A search over crystals that contain nickel for a given density

Calculations with PBE in GPAW 26.7.0 are used to identify which of 10 crystals that contain nickel has a density of 6.594 g/cm³, to within 0.400 g/cm³. They are done one candidate at a time.

The table below lists the candidates together with their mean atomic mass, which is already known.

```
candidate	mean atomic mass (u)
NiPtSiGe (Pmc2_1)	88.62
NbNiWMo (F-43m)	107.85
La2AlNiO6 (C2/m)	45.95
GaNiPtRe (F-43m)	127.43
NiF2 (rutile)	32.23
Ti2Nb2Co5Ni (P4/mmm)	63.49
NiCu (WC type)	61.12
LiNiP (P4/nmm)	32.20
InNi2Bi (Immm)	110.30
LaNiPt4 (Cmmm)	162.99
```

For crystals that contain nickel, earlier results indicate that a higher mean atomic mass mostly goes with a higher density, and the choice of candidates is guided by this.

1. The first candidate is NiF2, and its density comes out as 4.626 g/cm³.
2. Since the value lies below the target, NiCu follows, with its higher mean atomic mass of 61.12 u. It yields 8.913 g/cm³.
3. A straight line through the last two results puts the target at a mean atomic mass of about 45.49 u. Of the remaining candidates, La2AlNiO6 comes nearest (45.95 u), and it gives 6.619 g/cm³.

This crystal is therefore the one that was sought, and the search ends here.